**The thickness of a film with (100) faces required for a chosen electron affinity in MgGeO3 (C2/m)**

We wish to determine the thickness of a film with (100) faces for which MgGeO3 (C2/m) has an electron affinity of 4.665 eV, allowing a tolerance of 0.007 eV. Each trial is a calculation with PBEsol, carried out in GPAW 26.7.0. The search is restricted to the settings at which runs can be performed, namely 5.3, 10.7, 16 and 21.3 Å.

The calculation at 16 Å, our starting point, gives 4.552 eV.

The result lies below the target. To learn in which direction to move, we make a second run at 5.3 Å and obtain 4.665 eV. This lies within the tolerance of the target, and the search ends here after two runs.